Status of the search among films that contain nitrogen for a wanted electron affinity

I have 12 films that contain nitrogen to choose from, and I want one with an electron affinity of 4.8 eV within 0.1 eV. I compute the electron affinity for one candidate at a time, with PBE+D3(BJ) in VASP. For the structures I used geometries previously relaxed with PBEsol.

For each candidate, the band gap from earlier calculations is listed below.

\begin{tabular}{lrrr}
\hline
candidate & crystal structure & film & band gap (eV) \\
\hline
Si15As2N18(0001) & – & 7 Å, As at the surface & 1.148 \\
AlN(10-10) & wurtzite & 16.2 Å & 2.774 \\
Sn3N4(0001) & P6\_3/m & 6.9 Å & 0.220 \\
Al4N3F3(100) & C2 & 16.2 Å & 1.677 \\
Si2N2O(010) & Cmc2\_1 & 11.0 Å & 3.146 \\
Ga2PN(11-20) & R3m & 7.0 Å & 1.043 \\
Al2In2PN3(010) & Cm & 8.8 Å & 0.911 \\
Ga2InN3(100) & Cmc2\_1 & 9.9 Å & 1.271 \\
AlGaInN3(010) & Cm & 9.7 Å & 1.212 \\
Si3N4(0001) & P6\_3/m & 5.8 Å & 2.279 \\
MgSnN2(11-20) & R3m & 5.1 Å & 0.150 \\
SiGeN2O(100) & P2\_1 & 19.2 Å & 2.985 \\
\hline
\end{tabular}

Among films that contain nitrogen, earlier results show that a larger band gap mostly goes with a smaller electron affinity. I let this guide which candidate to try.

The first candidate is Si2N2O(010), with an electron affinity of 3.4 eV. The value is too low. So the next pick is Ga2PN(11-20), whose band gap is smaller, at 1.043 eV. It gives 4.2 eV. Since the result is too low, I moved to MgSnN2(11-20), whose band gap is smaller at 0.150 eV. The result is 4.7 eV. With 4.7 eV for MgSnN2(11-20), the target of 4.8 eV is met. In all I made three runs.